Calculations with WC in Quantum ESPRESSO are used to determine the strain along [0001] under uniaxial stress at which the transverse strain of NbB2 (P6/mmm) equals -0.23 %, within 0.03 %. Calculations are available only at the following settings: -1, -0.5, +0.5 and +1 %.

Run 1 is made at -0.5 % and gives 0.13 %. It is known that a crystal that is stretched in one direction usually shrinks across it. As the value was too high, the search moved to +1 %, and the result was -0.25 %.

This lies within the tolerance of the target value, and the search ends here. Interpolation between the runs gives about +0.921 % as the setting for exactly -0.23 %.